I looked for the biaxial strain in the (010) plane at which the mean nearest-neighbour distance of KAg3Se2 (C2/m) hits 2.738 Å (tolerance 0.002 Å), using r2SCAN in VASP. Runs are only available at -1.5, 0, +1.5 and +3 %.

Starting at +1.5 %: 2.764 Å. Stretching a crystal usually moves its atoms apart. With the current value too high, that points to 0 %, and the run there gives 2.751 Å.

Drawing a straight line through the last two results gives about -1.5 %. At -1.5 %, the closest setting, the result is 2.739 Å. That is close enough, so the search stops after three runs.

The table lists every run from above in the order it was made.

```
strain (%)  mean nearest-neighbour distance (Å)
1.5                                       2.764
0                                         2.751
-1.5                                      2.739
```